## Screening crystals of space group P6/mmm by density of states near the Fermi level: a guide for beginners

This search asks which of 11 crystals of space group P6/mmm reaches a density of states near the Fermi level of 0.43 states/eV per atom, with a tolerance of 0.05 states/eV per atom. The calculations use LDA in VASP 6.6.1 and treat the candidates one by one. The structures used here were not relaxed with the same method but had been relaxed beforehand with r2SCAN.

To guide the search, we use the mean atomic mass, which is already known for every candidate and is listed in the following table.

```
candidate  mean atomic mass (u)
YIr5                      175.0
MoB2                       39.2
NbB2                       38.2
CeIr5                     183.5
ZrB2                       37.6
AlB2                       16.2
LaIr5                     183.3
RhPb                      155.1
LiC6                       11.3
LuRu3B2                    83.3
VB2                        24.2
```

Earlier results for crystals of space group P6/mmm show that those with a higher mean atomic mass mostly have a higher density of states near the Fermi level as well, and we can use this to guide our choice. The first candidate is YIr5, and the calculation gives a density of states near the Fermi level of 1.28 states/eV per atom. This is too high, so we next try a crystal with a lower mean atomic mass: MoB2, whose mean atomic mass is 39.2 u. It gives 0.49 states/eV per atom. Estimate by straight line: mean atomic mass ≈ 28.9 u. Next VB2 (24.2 u): 0.41 states/eV per atom. So this is the crystal we were looking for, with a result close enough to 0.43 states/eV per atom. The search took three runs.